We search 8 crystals that contain titanium for a formation energy of −1.903 eV/atom, with a tolerance of 0.070 eV/atom. Candidates are calculated one by one using PBEsol in GPAW 26.7.0. Earlier calculations give the volume per atom for every candidate. These values are collected in the following table.

| candidate | structure | volume per atom (Å³) |
|---|---|---|
| Ti3SeS2 | P-6m2 | 15.03 |
| TiNbGe2 | Cmmm | 16.02 |
| Ti3SnS8 | P-4 | 24.71 |
| Ti2HgSn | Pmmm | 18.19 |
| Ti2TaC2 | P6_3/mmc | 12.49 |
| HfTi2N3 | P-3m1 | 10.08 |
| TiTa | WC type | 17.41 |
| TiVSi | half-Heusler | 17.44 |

For crystals that contain titanium, earlier results link a larger volume per atom to a higher formation energy in most cases. The choice of candidates follows this rule.

The search begins with TiNbGe2, which gives −0.417 eV/atom.

Since the value is above the target, the next choice is HfTi2N3, whose volume per atom is smaller at 10.08 Å³. The result is −1.873 eV/atom.

This crystal is the one that was looked for, and the search ends.